For ScAlN2 (P3m1) I wanted the pressure at which the density reaches 3.8 g/cm³, within 0.1 g/cm³. I searched for it with SevenNet-0 calculations in SevenNet. The settings are limited to 0, 4, 8 and 16 GPa, so any run has to use one of them.

The first run, at 8 GPa, gave 3.5 g/cm³.

The value so far is too low. Since pressure raises the density, I moved to 16 GPa, which gave 3.8 g/cm³.

Since this lies within the tolerance, no further runs were needed. The search took two runs in total.